Aim: to find which of 8 sheets that contain sulfur has an ionisation energy of 5.469 eV, within 0.020 eV. The ionisation energy is calculated with rVV10 in Quantum ESPRESSO, one candidate at a time. Geometries were taken from a prior relaxation with PBE+D3(BJ). Values of band gap from earlier calculations are given for all candidates in the table below.

```
candidate          form  band gap (eV)
HfSeS          2 layers           0.69
PtS2           4 layers           0.43
Mo2Se3S        2 layers           0.95
Sb2S3          2 layers           1.03
MoS2           4 layers           0.88
SnS2       single layer           1.51
WMoS4          2 layers           1.15
WS2        single layer           1.94
```

For sheets that contain sulfur, previous results show that the ionisation energy is mostly higher where the band gap is larger. The next candidate is chosen with this in mind.

Candidate 1: Sb2S3. Result: 5.986 eV. Since the value lies above the target, HfSeS is chosen for its smaller band gap of 0.69 eV. Its result is 5.810 eV. Above target. Next: PtS2, smaller band gap (0.43 eV). Result: 5.472 eV. That identifies the crystal in question, and the search stops here.